This search looks for the strain along [0001] under uniaxial stress that brings the transverse strain of Ti4AlN3 (P6_3/mmc) to -0.6 % within 0.1 %. All runs use PET-MAD-S 1.6+D3(BJ) in UPET 0.3.1. The available settings were limited to -3, -1.5, +1.5 and +3 %.

At -1.5 %, the first run yields 0.4 %. The value so far is too high. Since a crystal that is stretched in one direction usually shrinks across it, the next setting is +3 %, which gives -0.7 %. This is within the tolerance, and the search ends after two runs.